Search for a specified maximum zone-centre phonon frequency without LO shift in crystals of three elements

This section identifies which of 12 crystals of three elements reaches a maximum zone-centre phonon frequency without LO shift of 633 cm⁻¹ to within 20 cm⁻¹. Each candidate is calculated in turn with rev-vdW-DF2 in VASP. Earlier calculations give the volume per atom for every candidate, as listed in the following table.

```
candidate  structure  volume per atom (Å³)
BiBrO         P4/nmm                 21.19
BaSnO2          Pma2                 19.74
MgHgS2           R3m                 22.04
B6PN5          P-6m2                 10.24
Ga2TeSe       P6_3mc                 27.89
TiAlPt2       P4/mmm                 14.84
WMoSe4         P-6m2                 20.55
Sn2AsBr       Pmn2_1                 29.30
Al2Ge2O5       P-3m1                 11.17
LaTeCl        P6_3mc                 33.22
BPS4            I222                 21.34
SeSI4           Cmmm                 38.76
```

Earlier results for crystals of three elements show that those with a larger volume per atom mostly have a lower maximum zone-centre phonon frequency without LO shift. This guides the choice of candidates. The calculation begins with Ga2TeSe and yields 283 cm⁻¹. This is below the target, so a crystal with a smaller volume per atom is next: BiBrO, with 21.19 Å³. It gives 450 cm⁻¹. From the last two results, a linear estimate suggests a volume per atom of about 13.85 Å³. Among the remaining crystals, TiAlPt2 (14.84 Å³) is closest, and its value is 332 cm⁻¹. The result for TiAlPt2 does not follow the expected trend and moves away from the target. The volume per atom is therefore not the sole influence, and further candidates are calculated. Being below the target, the result calls for a smaller volume per atom. The next candidate, B6PN5 at 10.24 Å³, gives 1769 cm⁻¹. Linear estimation from the last two results points to a volume per atom of about 13.88 Å³. We take Al2Ge2O5, whose volume per atom of 11.17 Å³ is the closest available, and obtain 642 cm⁻¹. This crystal meets the target, and no further candidates are examined.